# Crystals that contain magnesium: selection by transverse speed of sound

Among 13 crystals that contain magnesium, a crystal with a transverse speed of sound of 2.238 km/s, to within 0.090 km/s, was sought. Candidates were calculated one after another with PET-OMAD-S, using UPET 0.3.1. The following table records the volume per atom of the candidates, taken from calculations made earlier.

```
candidate       structure  volume per atom (Å³)
MgBeSe4            P2_1/c                19.203
MgPb4Se2S3             Cm                25.185
MgMoN2               P3m1                 9.828
Mg3ZnS4             P-43m                21.696
CaMg2Sb2            P-3m1                27.690
Mg4Ag3PdSb4         P-43m                22.002
Mg3CdSeS3             R3m                23.904
MgCdGe2O6              R3                10.542
Mg2Ge        antifluorite                21.427
Mg2SiSnN4             I-4                12.249
MgZnCdSe3            P3m1                25.512
Na2MgSnSe3S            Cm                28.630
Li7Mg               P-6m2                20.179
```

Earlier work on crystals that contain magnesium had shown a general tendency for a larger volume per atom to accompany a lower transverse speed of sound, and the search followed this tendency. For MgMoN2, the first candidate, the calculated transverse speed of sound was 4.238 km/s. As the value exceeded the target, the next candidate was Mg3CdSeS3, whose volume per atom was larger at 23.904 Å³. The result was 2.217 km/s. The value agreed with the target of 2.238 km/s, so this crystal was taken as the one sought.